# Finding the biaxial strain in the (0001) plane that gives WMo3S8 (P-6m2) a set volume per atom

VASP 6.6.1 calculations with PBE+D3(BJ) guide the search. The target is a volume per atom of 17.020 Å³ for WMo3S8 (P-6m2), within 0.060 Å³. We vary the biaxial strain in the (0001) plane. We can run the calculation only at -2, -1, 0, +1 and +2 %.

The first run, at 0 %, gives 17.300 Å³. Here stretching a crystal usually gives it more volume. Our result is too high, so −2 % is the sensible next step. It yields 16.729 Å³. The linear estimate from the last two runs is about −1.0 %. The nearest setting we can use is −1 %. The result is 17.014 Å³. The result is within the tolerance, so no further run is needed.